Setting the share of La replaced by Y for a given mean nearest-neighbour distance of La2TaNbO8 (C2)

It is to be determined at which share of La replaced by Y a mean nearest-neighbour distance of 1.9784 Å ± 0.0010 Å is obtained for La2TaNbO8 (C2). r2SCAN calculations are run in VASP 6.6.1 for this. The runs are restricted to 0, 25, 50, 75 and 100 %.

First, 0 % is tried. This gives 1.9816 Å. Too high a value was returned by the first run, made at an extreme setting. This left settings on a single side, of which 25 % was taken next. It gave 1.9745 Å. No available setting gives a result within the tolerance. The target of 1.9784 Å lies between the results for the neighbouring settings 0 % and 25 %, but neither result is close enough. The closest is 0 %, with 1.9816 Å. A straight line between the two results reaches 1.9784 Å at about 11 %.